Target: a minimum direct gap of 0.5 eV, within 0.1 eV, among 10 crystals that contain magnesium. Calculations are PBE in ABINIT, one candidate per run.

From earlier calculations I already have the formation energy of each candidate:

\begin{tabular}{lrr}
\hline
candidate & structure & formation energy (eV/atom) \\
\hline
SrMgS2 & R-3m & -1.7362 \\
MgZnO2 & R-3m & -1.9727 \\
Mg3ZnO4 & P4/mmm & -2.3251 \\
Mg2C2S3O3 & C2 & -1.0751 \\
CaMgS2 & R-3m & -1.7812 \\
MgSiN2 & R-3m & -0.9011 \\
MgPb3Se4 & R-3m & -0.7107 \\
Mg2AsF & R3m & -1.3405 \\
Mg2Zn2TeSe3 & Cm & -0.8825 \\
BaMgS2 & R-3m & -1.6283 \\
\hline
\end{tabular}

For crystals that contain magnesium, earlier results suggest that when the formation energy is higher, the minimum direct gap is mostly smaller. That guides my next pick.

1. The first candidate is Mg2Zn2TeSe3, and its minimum direct gap comes out as 1.4 eV.
2. To bring the value down I chose MgPb3Se4, whose formation energy of −0.7107 eV/atom is higher. Its result is 0.5 eV.

Good enough: this crystal meets the target, and it took two runs.